Problem: at which pressure does the mean nearest-neighbour distance of AlIr (CsCl type) reach 2.5785 Å, within 0.0030 Å? Calculations with vdW-DF-cx in SIESTA answer this. Runs can be carried out at 0, 4, 8, 12 and 16 GPa and at no other setting.

The first run, at 0 GPa, gives 2.6033 Å. The current result is too high. It is known that pressure usually brings the atoms closer together. The search therefore moves to 4 GPa, which yields 2.5894 Å. A line through the last two points meets the target at about 7.1 GPa. The run at 8 GPa, the nearest setting, yields 2.5766 Å. The result lies within the tolerance, and the search stops here, after three runs.